## Biaxial strain in the (0001) plane as a route to a target band gap in Sc2Te2Se (R-3m)

For Sc2Te2Se (R-3m), the aim is a band gap of 0.632 eV, within 0.005 eV, and the biaxial strain in the (0001) plane needed for it is sought through calculations with r2SCAN in the unnamed code. The crystal structures had been relaxed with r2SCAN+rVV10 before these calculations. Runs could be performed at 0, +0.8, +1.6 and +2.4 % and at no other settings.

Starting at 0 %, the value obtained is 0.466 eV. With the first run placed at the extreme end of the range and its result too low, the search could only move in one direction. +0.8 % was therefore tried next, giving 0.568 eV. Drawing a straight line through the last two results puts the target near +1.30 %, so the next run is at +1.6 %, the closest setting available. It gives 0.619 eV. Although the last step moved in the right direction, it fell short, and a run further on at +2.4 % gives 0.631 eV. That result is within the tolerance, and no further runs were needed.